### MnPdBiSb (P3m1): reaching a target volume per atom by varying the biaxial strain in the (0001) plane

Here I looked for the biaxial strain in the (0001) plane that gives MnPdBiSb (P3m1) a volume per atom of 21.909 Å³, allowing a deviation of 0.030 Å³. All runs used PET-OMat-S in UPET 0.3.1. Since the calculations can only be done at -1.5, -0.75, 0, +0.75 and +1.5 %, the question really comes down to which of these settings gets closest.

A first run at -1.5 % gives 21.863 Å³. The current result is too low, and stretching a crystal usually gives it more volume. Putting those two together, the next setting to try was -0.75 %. It gave 21.991 Å³. Between -1.5 % and -0.75 % there is no setting left to try, and neither result is within the tolerance of the target. The target, 21.909 Å³, lies between them. The nearest result is that of -1.5 %, 21.863 Å³, and a linear interpolation puts the crossing at about -1.23 %.